I looked for the strain along [100] under uniaxial stress at which Ga4AsP3 (Amm2) has a volume per atom of 20.45 Å³, allowing 0.01 Å³ either way, and used LDA in VASP for every run. The available settings are 0, +0.75, +1.5 and +2.25 %. No runs are possible between or beyond these values.

I started at +1.5 %, which gave 20.38 Å³. At this point the result was too low. It is known that stretching a crystal usually gives it more volume, and that told me which side to search on. The next setting was +2.25 %, with a result of 20.45 Å³. Since this lies within the tolerance, no further runs were needed. The search took two runs in total.